At what pressure does the mean nearest-neighbour distance of Ba3ZrTi2O9 (Pmm2) come to 2.0965 Å, within 0.0008 Å? The runs below, done with PBEsol in VASP 6.6.1, answer this. Keep in mind that we can run it at 0, 2.5, 5 and 10 GPa, and at no other setting.

The first run, at 0 GPa, gave 2.1132 Å.
The value so far is too high. Since pressure usually brings the atoms closer together, the next setting belongs on the side that corrects this, so I tried 2.5 GPa, which gives 2.1086 Å.
A linear estimate from the last two runs gives about 9.1 GPa. The next run was therefore at 10 GPa, the nearest available setting, with a result of 2.0970 Å.
That meets the target within the tolerance, so there was no need to go further. In all, the search used three runs.